# Searching crystals of the CsCl type for a chosen maximum zone-centre phonon frequency without LO shift

The goal was to find, among 10 crystals of the CsCl type, a crystal with a maximum zone-centre phonon frequency without LO shift of 218.62 cm⁻¹, give or take 3.00 cm⁻¹. Candidates were calculated one by one with PET-OMat-S in UPET 0.3.1. The table gives the mean atomic mass of each candidate, known in advance.

| candidate | mean atomic mass (u) |
|---|---|
| MgPd | 65.36 |
| TiPt | 121.47 |
| RuGe | 86.85 |
| MnAu | 125.95 |
| TaCu | 122.25 |
| YRh | 95.91 |
| TiAl | 37.42 |
| NbCu | 78.23 |
| VCu | 57.24 |
| ScAg | 76.41 |

Previous calculations on crystals of the CsCl type had shown a tendency for the maximum zone-centre phonon frequency without LO shift to be lower when the mean atomic mass was higher. That tendency guided which candidate came next.

First came NbCu, and its maximum zone-centre phonon frequency without LO shift turned out to be 165.43 cm⁻¹. With the result too low, the next pick was VCu, whose mean atomic mass was lower at 57.24 u. It gave 205.72 cm⁻¹. The result fell short, so a crystal with a lower mean atomic mass came next. TiAl, at 37.42 u, gave 313.69 cm⁻¹. The search ended without a match. Judging by the results so far and the rule that had guided the search, the crystal we wanted should have had a mean atomic mass between 37.42 u and 57.24 u, yet none of the untried candidates fell in that range. The closest result, after three runs, was that of VCu, at 205.72 cm⁻¹.